## Screening crystals that contain germanium by longitudinal speed of sound

Which of 10 crystals that contain germanium has a longitudinal speed of sound of 4.514 km/s, within 0.100 km/s? The longitudinal speed of sound is calculated with PET-OMAD-S in UPET, one candidate at a time. The candidates and their volumes per atom, as obtained in earlier calculations, are as follows.

```
candidate              volume per atom (Å³)
Mg2Ge2SbAs2P (C2)                     25.32
Si5Ge (I-4m2)                         20.41
LiAlGe (half-Heusler)                 17.61
SiGe4Sn (P3m1)                        24.09
ZrTaGe2 (Pmmm)                        17.53
SiGe7 (P3m1)                          22.36
Hf3Ge (Pm-3n)                         19.44
Si4Ge3SnC2 (Cm)                       17.34
GeBiTe2 (R-3m)                        28.69
Si5Ge4Sn3C4 (P3m1)                    17.45
```

Earlier results show a trend for crystals that contain germanium. Those whose volume per atom is larger mostly have a lower longitudinal speed of sound, and this guides the selection. We start with LiAlGe: 5.924 km/s. Too high. Next is SiGe7, whose volume per atom is larger at 22.36 Å³. Result: 4.990 km/s. A linear estimate from the last two results points to a volume per atom near 24.78 Å³. The closest remaining candidate is Mg2Ge2SbAs2P, at 25.32 Å³, with 4.504 km/s. This crystal meets the target of 4.514 km/s, and the search stops here.